Runs with HSE06 in the unnamed code are used to pin down the biaxial strain in the (010) plane at which the density of PtMo (Pmma) equals 16.780 g/cm³, to within 0.030 g/cm³. We can run at -2.4, -1.6, -0.8 and 0 % and at no other settings.

First run at 0 %: 16.220 g/cm³. Current result too low. Physically, stretching a crystal usually lowers its density. That points towards −0.8 %, which returns 16.413 g/cm³.

By a linear estimate the target sits at about −2.32 %, so the next run is at the nearest available setting, −2.4 %. Result: 16.761 g/cm³. This meets the target of 16.780 g/cm³ to within the tolerance, and the search ends.